At which biaxial strain in the (001) plane does the Debye temperature of AlB2N3 (I-4m2) come to 1349.6 K, within 0.7 K? We answered this with PBEsol calculations in Quantum ESPRESSO 7.5. Only -1.6, -0.8, 0, +0.8 and +1.6 % are available as settings for the runs.

Starting at +0.8 %, we obtain 1356.5 K. The value is too high, and one run does not show which way to go. A run at +1.6 % gives 1349.5 K. The result is close enough to 1349.6 K, so no further runs were needed.